### How to pick, from crystals that contain niobium, a crystal with a chosen maximum zone-centre phonon frequency without LO shift

Using PET-OMat-S in UPET 0.3.1, we calculate the maximum zone-centre phonon frequency without LO shift of one candidate at a time, looking among 16 crystals that contain niobium for one that gives 553.68 cm⁻¹ within 20.00 cm⁻¹.

From earlier calculations, we already know the mean nearest-neighbour distance of each candidate. They are listed here.

```json
[
  {"candidate": "Nb2VSi6 (C222)", "mean nearest-neighbour distance (Å)": 2.540},
  {"candidate": "Nb2V (I4/mmm)", "mean nearest-neighbour distance (Å)": 2.749},
  {"candidate": "HfNb3CN3 (Amm2)", "mean nearest-neighbour distance (Å)": 2.200},
  {"candidate": "Ta2NbBiO10 (Pm)", "mean nearest-neighbour distance (Å)": 1.940},
  {"candidate": "Hf4NbN5 (I4/mmm)", "mean nearest-neighbour distance (Å)": 2.235},
  {"candidate": "MgNbPt2 (P4/mmm)", "mean nearest-neighbour distance (Å)": 2.801},
  {"candidate": "TiTa2NbO8 (C2/m)", "mean nearest-neighbour distance (Å)": 2.031},
  {"candidate": "HfNbCo4Si4 (Cmmm)", "mean nearest-neighbour distance (Å)": 2.350},
  {"candidate": "TaNbCN (P4/mmm)", "mean nearest-neighbour distance (Å)": 2.226},
  {"candidate": "NbMo (CsCl type)", "mean nearest-neighbour distance (Å)": 2.802},
  {"candidate": "HfTi3NbN5 (I4mm)", "mean nearest-neighbour distance (Å)": 2.135},
  {"candidate": "NbCrC2 (P4/mmm)", "mean nearest-neighbour distance (Å)": 2.168},
  {"candidate": "NbVO5 (Cc)", "mean nearest-neighbour distance (Å)": 1.806},
  {"candidate": "Hf2NbVN4 (Cm)", "mean nearest-neighbour distance (Å)": 2.137},
  {"candidate": "TaNbVC3 (Imm2)", "mean nearest-neighbour distance (Å)": 2.171},
  {"candidate": "TiNb2Si6 (C222)", "mean nearest-neighbour distance (Å)": 2.573}
]
```

When we look at earlier results for crystals that contain niobium, a larger mean nearest-neighbour distance tends to go with a lower maximum zone-centre phonon frequency without LO shift. That gives us a sensible way to choose.

Starting with HfNbCo4Si4, we get a maximum zone-centre phonon frequency without LO shift of 516.01 cm⁻¹.

Since the value falls short, we look for a smaller mean nearest-neighbour distance. Hf4NbN5 has 2.235 Å, and its result is 564.39 cm⁻¹.

This lies within the tolerance, so the search ends with this crystal.